The task is to identify which of 13 films with (110) faces has an ionisation energy of 8.073 eV, within 0.070 eV. The ionisation energy is calculated with PBE+D3(BJ) in VASP, one candidate at a time. Prior to these calculations, all structures were relaxed with PBEsol. Values of the band gap from earlier calculations are listed below for all candidates.

```
candidate       crystal structure                     film  band gap (eV)
ZnCdTe2(110)                I-42d                   11.1 Å          1.556
Cu5I2Cl3(110)                   –    9 Å, I at the surface          0.865
InP(110)              zinc blende                   12.5 Å          1.143
CdGeAs2(110)                I-42d                    8.4 Å          0.567
SiO2(110)                   I-42d                    7.1 Å          3.643
GaCuSe2(110)                I-42d                    7.9 Å          1.125
KNaLi2Te2(110)               Pmma                    9.3 Å          2.059
In5Sb2As3(110)                  –  11 Å, Sb at the surface          0.446
Na3Ag2I5(110)                   –  11 Å, Ag at the surface          1.810
CsI(110)                CsCl type                    6.4 Å          3.523
NaI(110)                        –  11 Å, Na at the surface          3.190
CuCl(110)                       –   9 Å, Cl at the surface          1.187
In2SbAs(110)                    –   9 Å, Sb at the surface          0.654
```

Among films with (110) faces, a larger band gap has in earlier results mostly gone with a higher ionisation energy, and the selection is guided accordingly.

1. Na3Ag2I5(110) is calculated first. Its ionisation energy is 6.216 eV.
2. Since the result is too low, the search moves to a larger band gap. The candidate SiO2(110), whose band gap is 3.643 eV, gives 8.102 eV.

Accordingly, this is the crystal sought, and the search is concluded.